The question is at which biaxial strain in the (110) plane the density of SiC (zinc blende) reaches 3.13 g/cm³, within 0.01 g/cm³. We answer it with PBE calculations in Quantum ESPRESSO. The set of possible runs is limited to 0, +0.75, +1.5 and +2.25 %.

We start at +1.5 % and get 3.09 g/cm³. The value so far is too low. We know that stretching a crystal usually lowers its density, so the next setting should lie on the side that corrects this. That points to 0 %, which gives 3.17 g/cm³.

A straight line through the last two results hits the target at roughly +0.75 %. The nearest setting to that is +0.75 %, which gives 3.13 g/cm³. This result is within the tolerance, which ends the search.